**Finding the biaxial strain in the (001) plane at which Ba2HfRuO6 (P4/mmm) reaches a set density**

The question is at which biaxial strain in the (001) plane the density of Ba2HfRuO6 (P4/mmm) comes to 7.53 g/cm³, within 0.02 g/cm³. The runs use SevenNet-0 in SevenNet. Calculations can be done at -1.6, -0.8, 0, +0.8 and +1.6 % and at no other setting.

The search starts at 0 %. The result is 7.61 g/cm³. Result so far: too high. From physics, stretching a crystal usually lowers its density. The search therefore continues with +1.6 %, which gives 7.45 g/cm³.

A linear estimate from the last two runs gives about +0.80 %. The run is made at +0.8 %, the nearest setting. Result: 7.53 g/cm³. This is within the tolerance. The search ends.